Among 9 films that contain zirconium, which one has a minimum direct gap of 2.28 eV to within 0.08 eV? I find out by calculating candidates one by one with PBE, in VASP.

Earlier calculations give the following values of mean nearest-neighbour distance for the candidates.

| candidate | crystal structure | film | mean nearest-neighbour distance (Å) |
|---|---|---|---|
| ZrSnSe4(110) | Imma | 5.4 Å | 2.561 |
| ZrWN2O2(010) | Pc | 15.3 Å | 1.937 |
| ZrHfNi2Sn2(11-20) | R3m | 4.3 Å | 2.495 |
| ZrHfC2(10-10) | R-3m | 3.8 Å | 2.172 |
| Y2ZrCdO6(001) | P2_1/c | 5.8 Å | 2.070 |
| Zr2Rh2BiSb(11-20) | R3m | 9.0 Å | 2.656 |
| ZrSeS(110) | Imma | 10.7 Å | 2.528 |
| Zr5S2O8(001) | – | 14 Å, S at the surface | 2.133 |
| ZrSiO4(100) | I-4m2 | 5.6 Å | 1.777 |

Earlier results for films that contain zirconium show that those with a larger mean nearest-neighbour distance mostly have a smaller minimum direct gap, and I use this to guide the choice.

1. A first calculation, for ZrSnSe4(110), gives a minimum direct gap of 0.82 eV.
2. The result stays under the target, so the next candidate should have a smaller mean nearest-neighbour distance. For Zr5S2O8(001), with 2.133 Å, I get 2.21 eV.

With this result the crystal matches the target, and I stop.